The question here is what biaxial strain in the (001) plane brings the density of ScBAs2 (Cm) to 4.768 g/cm³, to within 0.020 g/cm³. Calculations with PET-MAD-S 1.6 in UPET answer it. The settings we could run are -3, -1.5, 0, +1.5 and +3 %. Nothing in between was computed.

Starting point 0 %, result 4.874 g/cm³. Stretching a crystal usually lowers its density. Given that the value is too high, +3 % is the sensible next setting, and it gives 4.674 g/cm³.

A straight line through the last two runs reaches the target at about +1.6 %. The nearest available setting is +1.5 %, which gives 4.773 g/cm³. That is within the tolerance, so the search stops here.